### YScInN3 (I4mm): search over biaxial strain in the (100) plane for a target in-plane stress

I want to find the biaxial strain in the (100) plane at which the in-plane stress of YScInN3 (I4mm) reaches 5.0 GPa, within 0.7 GPa, using PBEsol calculations in the unnamed code. For this, I am restricted to runs at -2, -1, +1 and +2 %.

Run 1 at +2 %: 6.9 GPa. Result is too high. From physics, more stretching needs more tensile stress. Next I ran -1 %, and it gave -3.9 GPa. The results at -1 % and +2 % bracket the target. I ran +1 % between them and got 3.6 GPa. End of search, no setting found. The results for the neighbouring settings +1 % and +2 % bracket 5.0 GPa, yet both miss the tolerance. Best is +1 %, giving 3.6 GPa. By linear interpolation the target would sit near +1.4 %.